At what biaxial strain in the (0001) plane does GeBiSbTe4 (R3m) reach a volume per atom of 31.70 Å³, to within 0.02 Å³? Calculations with rev-vdW-DF2 in VASP can settle this. Only the following settings are available for the runs: -1.5, -1, -0.5 and 0 %.

Starting at 0 %, the run gives 31.84 Å³.

The value so far is too high. Since stretching a crystal usually gives it more volume, the next setting to try is -0.5 %, and that gives 31.69 Å³. That meets the target within the tolerance, and the search ends here.